At which biaxial strain in its plane does the electron affinity of Ge4Te2SeS (single layer) reach 3.435 eV, within 0.010 eV? This is answered here by calculations with HSE06@PBE in GPAW. All structures were first relaxed with rev-vdW-DF2. Only then were the listed properties calculated, with a different method. The data set covers the settings 0, +0.8, +1.6 and +3.2 % and no others.

Run one is made at +0.8 %. It gives 3.486 eV.

Too high so far. A second point is needed to see the direction, and the run at 0 % gives 3.436 eV. Since this lies within the tolerance, the search is finished.